A step-by-step search among crystals that contain silicon for a target minimum direct gap

In this example we search among 13 crystals that contain silicon. The goal is a minimum direct gap of 0.66 eV, within 0.10 eV. We run PBE+rVV10L calculations in VASP 6.6.1, one candidate after another. The structures used here were not relaxed with the same method. They were relaxed beforehand with PBEsol.

Each candidate has a known mean atomic mass. The following table lists them.

```
candidate           mean atomic mass (u)
SiGeN2O (Cc)                          29
TiSiN2O (Cc)                          24
Al3Si6N11 (P4bm)                      20
SiGe3 (Cm)                            61
SiGe (R3m)                            50
Ti2SiPbO6 (P4/mmm)                    43
Si3Ge3N8 (Pm)                         30
Cd2SiGeO6 (R-3)                       42
Si3Ge (Cm)                            39
SiO2 (P4_32_12)                       20
SiO2 (fluorite)                       20
SiC3 (R3m)                            16
ZrSiC2 (R3m)                          36
```

Here is a useful pattern from earlier results. Among crystals that contain silicon, the minimum direct gap is mostly smaller when the mean atomic mass is higher. This guides the search.

Our first choice is SiGeN2O. For it we obtain 3.82 eV. The result is above what we want. We turn to SiGe3, which has a higher mean atomic mass of 61 u. Its calculation gives 0.45 eV. The target is higher than this. We move to a crystal with a lower mean atomic mass. That is SiGe, at 50 u. The result is 0.69 eV. That is a match. The crystal meets the target of 0.66 eV, and the search ends after three runs.